# Finding the biaxial strain in the (001) plane that gives In2SiGeO7 (Cm) a desired band gap

For In2SiGeO7 (Cm), the biaxial strain in the (001) plane is sought at which its band gap comes to 2.18 eV, within 0.01 eV, by means of PBEsol calculations performed with SIESTA 5.4.2. Calculations are available only at 0, +0.8, +1.6 and +2.4 %, so the answer can be given only in terms of these settings.

Starting at 0 %, the first run returns 2.36 eV. With the first run at one end of the range producing a value that was too high, only settings lying on one side were left to examine. Of these, +1.6 % came next, and the result was 2.18 eV. With this value inside the tolerance, the search is complete, having taken two runs in total.